Using PBEsol in VASP 6.6.1, we search for the strain along [100] under uniaxial stress at which the mean nearest-neighbour distance of CuAgHgGeSe4 (Ama2) equals 2.4250 Å within 0.0004 Å. Calculations can be run at -2.4, -1.2, 0, +1.2 and +2.4 % and at no other settings.

Starting at 0 % gives 2.4272 Å.

It is known that stretching a crystal usually moves its atoms apart. With the value too high, the next setting is −1.2 %, and it gives 2.4252 Å.

That lies within tolerance of the target of 2.4250 Å. The search ends after two runs.